Tuning the in-plane stress of SrCN2 (R-3m) by biaxial strain in the (0001) plane

For SrCN2 (R-3m), we look for the biaxial strain in the (0001) plane that gives an in-plane stress of 1.290 GPa within 0.100 GPa, using PET-OMAD-S calculations in UPET. The setup permits runs at -1.6, -0.8, +0.8 and +1.6 %. No intermediate or further settings enter the calculation.

At +0.8 %, the first calculation yields 0.662 GPa. The current value is too low. Since more stretching needs more tensile stress, the search moves to +1.6 %, which gives 1.312 GPa. This is close enough to the target of 1.290 GPa, and the protocol ends after two runs. Exactly 1.290 GPa would follow at about +1.573 %, by interpolation between the runs.